YSc3B2N6 (Cm): vary biaxial strain in the (100) plane until the volume per atom is 14.057 Å³ (tolerance 0.030 Å³). Calculated with PBEsol using VASP 6.6.1. Runs are available only at -3, -2, -1 and 0 %.

Initial setting 0 %, result 14.453 Å³. Value so far is too high. Since stretching a crystal usually gives it more volume, the next setting is -2 %, which gives 14.073 Å³. The result is close enough to 14.057 Å³. Search ends.